This search looks among 10 crystals of space group R3m for a volume per atom of 12.563 Å³ within 0.600 Å³. Each candidate is calculated in turn with SevenNet-l3i5+D3(BJ) in SevenNet.

Below, each candidate is listed with its known mean atomic mass.

```
candidate  mean atomic mass (u)
Ga5As3P2                   63.5
Zn3Cd2Te5                 105.9
CuHClF                     29.8
Mg2SeS                     39.9
Al5As3P2                   42.2
Ga2CS                      45.9
ScInCdO4                   48.0
In5As3P2                   86.1
GaSbTeSe2                  95.4
Si4GeC5                    24.5
```

In earlier results for crystals of space group R3m, mean atomic mass and volume per atom mostly rise together: a higher mean atomic mass goes with a larger volume per atom. This guides the choice. The search begins with Al5As3P2, which gives 21.608 Å³. Too high. Next is Si4GeC5, whose mean atomic mass of 24.5 u is lower, with a result of 10.633 Å³. Next, CuHClF is chosen, since its mean atomic mass of 29.8 u lies nearest to the 27.6 u given by a straight line through the last two results. It gives 17.888 Å³. With three runs completed, the search comes to an end without finding the wanted crystal. Both the results and the rule behind the search point to a mean atomic mass between 24.5 u and 29.8 u. Among the candidates not yet computed, none has a value in that interval. The best result remains Si4GeC5's, with 10.633 Å³.